At which pressure does the density of Cr2AsP (P-6m2) reach 6.094 g/cm³, within 0.020 g/cm³? This is answered with PBE calculations in VASP. Calculations can be carried out only at the following settings: 0, 1.5, 3, 4.5 and 6 GPa.

Starting at 3 GPa, the result is 6.005 g/cm³. Physically, pressure raises the density. The value so far being too low, the next run uses 4.5 GPa and produces 6.087 g/cm³. The search is complete, since this value is within the tolerance.